Band gap among crystals that contain beryllium

The question addressed here is which of 12 crystals that contain beryllium has a band gap of 2.8 eV, within 0.2 eV. The band gap is calculated for one candidate at a time with PBEsol in GPAW. The calculations rest on crystal structures obtained beforehand by relaxation with PBE. The table below gives the mean atomic mass, known in advance, for every candidate.

| candidate | structure | mean atomic mass (u) |
|---|---|---|
| BeO | wurtzite | 12.5 |
| Zn3Be3Se2S4 | Cm | 42.4 |
| Be5Pd | F-43m | 25.2 |
| CaBe2CS | P3m1 | 20.4 |
| ZnBeO2 | Cm | 26.6 |
| Zn3BeTe4 | Cc | 89.4 |
| Zn3BeTe4 | Amm2 | 89.4 |
| Be3InBi2P | P-6m2 | 84.4 |
| SrBe3O4 | P-62c | 22.3 |
| ZnBe3O4 | Amm2 | 19.6 |
| ZnBeS2 | I-42d | 34.6 |
| Be2CdHgSe4 | P3m1 | 80.9 |

In crystals that contain beryllium, a higher mean atomic mass has usually been associated with a smaller band gap. This observation, limited to crystals that contain beryllium, guides the order in which candidates are examined.

The initial candidate, Zn3BeTe4 (Amm2), gives a value of 1.5 eV.

As the result is too low, Be2CdHgSe4 is chosen next, its mean atomic mass of 80.9 u being lower. It produces 0.5 eV.

The calculation for Be2CdHgSe4 departs from the target rather than approaching it. This indicates that other factors besides the mean atomic mass play a part. The search goes on. Since the value falls short of the target, the search turns to a crystal with a lower mean atomic mass, namely Zn3Be3Se2S4 (42.4 u). The result is 2.7 eV.

The result matches the target of 2.8 eV, so this crystal is the one sought, found after three runs.